# Minimum direct gap of GaIn3O6 (R3) as a function of biaxial strain in the (0001) plane

The target is a minimum direct gap of 1.188 eV ± 0.010 eV for GaIn3O6 (R3). The required biaxial strain in the (0001) plane is found from PBE runs in VASP 6.6.1. Calculations are available only at -1.2, 0, +1.2 and +2.4 %.

The first run, at 0 %, gives 1.270 eV. This is too high, and one run does not show the direction, so a second run follows at +2.4 %. It gives 1.062 eV. From a straight line through the last two points, the target lies near +0.9 %. The run at +1.2 %, closest to it, yields 1.185 eV. This satisfies the tolerance, and the search is complete after three runs.